This search looks for a crystal among 13 point defects in crystals that contain carbon whose defect formation energy comes to 10.4 eV, to within 0.2 eV. Each is calculated in turn with PBE in VASP. For each candidate, maximum shift of a host atom is already known from earlier calculations:

```
candidate   crystal structure                                              defect  max. shift of a host atom (Å)
TiTaCN                    R3m                        Ti vacancy, cell of 27 atoms                           0.14
LiBC5                    Amm2                    N interstitial, cell of 29 atoms                           0.47
Ti2InC               P6_3/mmc                 Ti-on-In antisite, cell of 32 atoms                           0.02
CaMgC4                     Cm           C vacancy (site 4 of 4), cell of 23 atoms                           0.82
Zr2Hf3C2N3                 Cm          Hf vacancy (site 3 of 3), cell of 29 atoms                           0.15
VAlC2                    P3m1  C vacancy (next to 1 Al and 3 V), cell of 31 atoms                           0.06
Si4SnC5                 I-4m2                   Sn interstitial, cell of 51 atoms                           1.57
Ti2CN                    Pmm2                   C-on-N antisite, cell of 32 atoms                           0.02
HfC                 rock salt                    N interstitial, cell of 33 atoms                           0.15
Si7SnC8                    Pm    C-on-Si antisite (site 5 of 7), cell of 32 atoms                           0.21
Nb2WCN2                  P3m1  Nb vacancy (next to 3 C and 3 N), cell of 23 atoms                           0.12
LiB2C4                   Cmmm                   C-on-B antisite, cell of 28 atoms                           0.07
TaNbCN                    R3m                         N vacancy, cell of 27 atoms                           0.06
```

Earlier results on point defects in crystals that contain carbon show a trend: where maximum shift of a host atom is larger, defect formation energy is mostly higher. Candidates are chosen with this in mind. Run 1, the Ti vacancy in TiTaCN: 3.8 eV. The result is below target, so the C vacancy in CaMgC4, with a larger maximum shift of a host atom of 0.82 Å, is next. It gives 2.7 eV. Against expectation, the C vacancy in CaMgC4 lands further from the target. So maximum shift of a host atom is not the only factor. Result too low. Next candidate the Sn interstitial in Si4SnC5, maximum shift of a host atom 1.57 Å, larger than before. Result 10.4 eV. This crystal is the one the search was looking for.